What strain along [010] under uniaxial stress brings the uniaxial stress of ZnCd4SeS4 (Cm) to -1.323 GPa, within 0.200 GPa? This was settled by calculations with Stillinger-Weber, using LAMMPS 22 Jul 2025. The answer has to be looked for among -2.4, -1.2, +1.2 and +2.4 %, since runs are possible at these settings only.

At +2.4 %, the first run gave 2.350 GPa. Because the result so far was too high and more stretching needs more tensile stress, +1.2 % was chosen next. It gave 1.200 GPa. The last two runs, joined by a straight line, reach the target at about -1.4 %. The run at -1.2 %, the nearest available setting, gave -1.235 GPa. This lies within the tolerance, and the search was stopped after three runs.